The question for this part of the work was at what biaxial strain in the (10-10) plane the volume per atom of Ti3Al2W3C4 (P-3m1) comes to 12.385 Å³, within 0.020 Å³. We answered it with PBE calculations in the unnamed code. The set of settings we were able to run comprises -2.25, -1.5, -0.75 and 0 % and nothing else.

The search opened with a run at −1.5 %, which gave 12.134 Å³. Since stretching a crystal usually gives it more volume, and the value found so far was too low, the search shifted to −0.75 %, where the result was 12.262 Å³. Drawing a straight line through the two most recent results puts the target near −0.03 %. We therefore chose 0 %, which is as close as the settings allow, and found 12.390 Å³. Since this is within the tolerance, the search was complete.